Picking out a crystal with the right minimum direct gap from crystals of space group Cm that contain sulfur

Here we search among 10 crystals of space group Cm that contain sulfur for a minimum direct gap of 1.231 eV. A result within 0.040 eV counts as a match. We calculate the candidates one after another with LDA in GPAW with local orbitals. Before these calculations, the crystal structures had been relaxed with r2SCAN. For each candidate, the mean atomic mass is already available. The table below lists it.

```
candidate  mean atomic mass (u)
Cd5SnSeS5                  76.7
ZnCd5SeS5                  72.2
BeCd5SeS5                  67.5
Al2Se2S                    48.8
Ga2Se2S                    65.9
ZnCd2Se2S                  80.0
MgCd5SeS5                  68.8
MgZnS2                     38.5
Cd5HgSeS5                  83.5
CdZnS2                     60.5
```

Earlier results for crystals of space group Cm that contain sulfur show that those with a higher mean atomic mass mostly have a smaller minimum direct gap. We can use this to guide our choice among the candidates. To begin, we calculate Ga2Se2S and obtain a minimum direct gap of 0.489 eV. Too low, so next comes Al2Se2S with a lower mean atomic mass of 48.8 u, giving 1.252 eV. Because this result is within the tolerance, this crystal is the one we were looking for.